The question was which share of Pb replaced by Mg brings the Debye temperature of PbSe (rock salt) to 174 K, give or take 10 K. I answered it with PET-OMAD-S runs in UPET. Keep in mind that the settings are limited to 0, 25, 75 and 100 %.

The first run, at 25 %, gave 205 K.

The value was too high. With one point I didn't know the direction, so I tried 75 %. That gave 286 K.

A straight line through the two latest results hits the target near 6 %. The nearest setting is 0 %, and there the result was 175 K.

This lies within the tolerance of the target. The search took three runs.